### Na3Ag2 (P4/mmm): the shear strain between [100] and [001] for a given mean nearest-neighbour distance

Wanted is the shear strain between [100] and [001] at which the mean nearest-neighbour distance of Na3Ag2 (P4/mmm) comes to 3.0502 Å, give or take 0.0010 Å. The answer comes from calculations with PBEsol in VASP. The available settings are limited to 0, +1.5, +3 and +4.5 %.

At 0 %, the first calculation gives 3.0780 Å. At the extreme setting of the first run, the value is too high. This leaves settings on one side only. The search moves to +3 %. It gives 3.0601 Å. A linear estimate from the last two runs puts the target at about +4.7 %. The closest setting on offer is +4.5 %. It gives 3.0504 Å. This is within the tolerance. The search ends.